Among 8 crystals of space group P3m1, one with a mean nearest-neighbour distance of 2.5257 Å ± 0.0100 Å is to be found. PBEsol+D3 calculations in SIESTA are made for one candidate at a time. Already available for all candidates is the mean atomic mass, as listed below.

| candidate | mean atomic mass (u) |
|---|---|
| ZnPbI4 | 130 |
| Al2SbP | 52 |
| NaLiS2 | 24 |
| Al2InAs3 | 66 |
| GaInSb2 | 107 |
| Cd2PCl | 73 |
| Al2InP3 | 44 |
| Al2InSb3 | 89 |

Earlier results for crystals of space group P3m1 show that those with a higher mean atomic mass mostly have a larger mean nearest-neighbour distance. This was used to guide the choice of candidates.

First, NaLiS2 is tried, giving 2.4449 Å. The value lies below the target, and a candidate with a higher mean atomic mass is taken: Al2InP3 (44 u), which gives 2.3900 Å. With Al2InP3, the result moved away from the target instead of toward it. The mean atomic mass is evidently not all that counts, and further candidates are tried. Since the value is too low, a higher mean atomic mass is looked for. Al2InAs3 (66 u) is chosen and gives 2.4822 Å. Fitting a straight line to the last two results gives a mean atomic mass of about 76 u. So Cd2PCl is next, at 73 u. Its result is 2.5199 Å. This crystal is therefore the one that was sought, and the search ends after four runs.